Suppose we need the lattice parameter c of MgPb4Te2Se3 (Cm) to be 9.6568 Å, within 0.0080 Å. Calculations with SevenNet-0 in SevenNet tell us which share of Pb replaced by Sn achieves this. Calculations are available only at the following settings: 0, 25, 50, 75 and 100 %.

We begin at 0 % and obtain 9.8198 Å. Starting at the limit of the range, the first run gave too high a value. The remaining settings all lie on one side of it. Of these, 50 % comes next. Its run gives 9.7198 Å. From a linear estimate based on the last two runs, the target should be reached near 81 %. The closest setting we can use is 75 %, and it yields 9.7146 Å. Since the last step helped but fell short, we take a further step to 100 %, which gives 9.6609 Å. The result lies within the tolerance of the target value, so no further runs are needed.